This page records a search for the biaxial strain in the (10-10) plane that gives Ti8Al4CN3 (P-3m1) a mean nearest-neighbour distance of 2.282 Å, within 0.001 Å. All runs were made with PET-OMat-S in UPET. Only the settings -0.75, 0, +0.75 and +1.5 % can be used for the runs.

First, 0 % is tried. This gives 2.279 Å.

Because stretching a crystal usually moves its atoms apart, a value that is too low indicates on which side the next setting should lie. The setting +0.75 % was taken and yielded 2.282 Å. This result is accepted, as it falls within the tolerance of the target. The search required two runs.